# Finding a crystal with a given estimated Vickers hardness among crystals that contain nitrogen

The target is an estimated Vickers hardness of 23.03 GPa, within 0.40 GPa. The candidates are 9 crystals that contain nitrogen. Each is calculated in turn with SevenNet-0 in SevenNet 0.13.0.

From earlier calculations we have the following volumes per atom.

| candidate | volume per atom (Å³) |
|---|---|
| Al2GaN3 (P3m1) | 10.999 |
| AlGaInN3 (Cc) | 12.565 |
| In3AsPN (Imm2) | 23.538 |
| Al3Ga4InN8 (Cm) | 11.781 |
| Al2PN (P3m1) | 14.900 |
| Al4InN5 (R3m) | 11.676 |
| Al6P5N (C222) | 18.635 |
| GaIn7N8 (Pmm2) | 15.607 |
| Si3Ge3N8 (R-3m) | 9.334 |

Among crystals that contain nitrogen, a larger volume per atom mostly goes with a lower estimated Vickers hardness. Earlier results show this. We use it to pick the next candidate. The search begins with Al4InN5. It gives 13.16 GPa. The value falls short of the target. We pick a smaller volume per atom. Si3Ge3N8 has 9.334 Å³ and yields 23.17 GPa. This crystal is the one we were looking for. The search ends.